# Searching films that contain tin for a target ionisation energy

Which of 10 films that contain tin had an ionisation energy of 8.5 eV, within 0.1 eV? To find out, we calculated the ionisation energy of one candidate at a time, using HSE06@PBE in GPAW. Before these calculations, the crystal structures had been relaxed with PBEsol. For each candidate, the band gap was available from earlier calculations, and we gathered these values into the table below.

```
candidate        crystal structure                     film  band gap (eV)
SnSO(001)                    P2_13                   11.5 Å          1.977
SnPbSeS(11-20)                 R3m                    8.4 Å          1.400
SiGeSn2O8(100)                Cmm2                    9.6 Å          2.554
Sn3TeSe3S2(110)                  –   8 Å, Te at the surface          0.948
MgSnS2(001)                      –  10 Å, Sn at the surface          1.314
SnS2(001)                    Fd-3m                   10.4 Å          1.788
Na2CdSnTe4(100)              I-42m                    4.1 Å          2.063
Ge2SnC3(010)                  Imm2         15.0 Å, H-capped          2.441
ZnSnO3(001)                   C2/m                   11.8 Å          3.243
Si2Sn(010)                    Imm2         12.3 Å, H-capped          1.157
```

We used a trend seen in earlier results for films that contain tin: those with a larger band gap mostly had a higher ionisation energy. This guided which candidate we picked.

We began with Sn3TeSe3S2(110) and obtained an ionisation energy of 5.8 eV. Too low. We moved to a crystal with a larger band gap and chose Na2CdSnTe4(100), at 2.063 eV. Its result was 6.0 eV. This was too low, so next we chose a crystal with a larger band gap: ZnSnO3(001), whose band gap is 3.243 eV. It gave 9.1 eV. The result was above the target. We therefore picked SiGeSn2O8(100), with a smaller band gap of 2.554 eV, and got 8.3 eV. After four runs, the search ended without finding the crystal. The results, together with the rule we followed, put its band gap between 2.554 eV and 3.243 eV. None of the remaining candidates lay in that window. The nearest value we obtained was 8.3 eV, for SiGeSn2O8(100).